## Search over biaxial strain in the (001) plane for a target Fermi velocity in Nb (bcc)

This search fixes the biaxial strain in the (001) plane for which Nb (bcc) reaches a Fermi velocity of 5.271 ×10⁵ m/s, give or take 0.010 ×10⁵ m/s. Calculations: PBE, ABINIT. The only settings we can calculate are -1, 0, +1 and +2 %.

We begin with 0 %, which yields 5.496 ×10⁵ m/s.

The result lies above the target. To find out which way to go, we run at +2 % and get 5.267 ×10⁵ m/s. The result falls within the tolerance, and the search ends.